The task is to find, among 14 films with (100) faces, a crystal whose ionisation energy is 4.91 eV within 0.10 eV. Each candidate is calculated in turn with PBE, using Quantum ESPRESSO. We begin with the band gap of each candidate, known from previous calculations and set out below.

```
candidate,crystal structure,film,band gap (eV)
SiGe5(100),I-4m2,"4.0 Å, H-capped",1.806
Ge3Sn(100),Pmn2_1,"8.4 Å, H-capped",1.135
LuTiClO3(100),C2/m,4.8 Å,2.558
Zn3SO2(100),Imm2,7.0 Å,1.800
MnCdS2(100),Pmn2_1,4.1 Å,1.028
SiO2(100),–,"13 Å, O at the surface",4.603
Al3Ga2As2P3(100),Imm2,7.9 Å,1.318
ZnCdTe2(100),Pmn2_1,9.0 Å,1.729
GeO2(100),Pbcn,4.4 Å,2.140
MgZn4Te4Se(100),Imm2,4.4 Å,1.893
In5As4P(100),I-4m2,6.5 Å,0.549
YTaO4(100),P2_1,5.2 Å,2.995
TiO2(100),I4_1/amd,3.8 Å,2.644
AlIn4P5(100),I-4,9.3 Å,1.060
```

Among films with (100) faces, a larger band gap has mostly gone with a higher ionisation energy in earlier results, and this guides which candidate to try.

For the first candidate, MgZn4Te4Se(100), we obtain an ionisation energy of 5.48 eV. The result is above the target. The next candidate should have a smaller band gap, and Al3Ga2As2P3(100), at 1.318 eV, gives 5.44 eV. That is too high, so we turn to a crystal with a smaller band gap: MnCdS2(100), whose band gap is 1.028 eV. It gives 5.10 eV. Too high, so a smaller band gap is wanted. We take In5As4P(100) (0.549 eV), which yields 4.93 eV. So this is the crystal we were seeking, and no further candidates need be examined.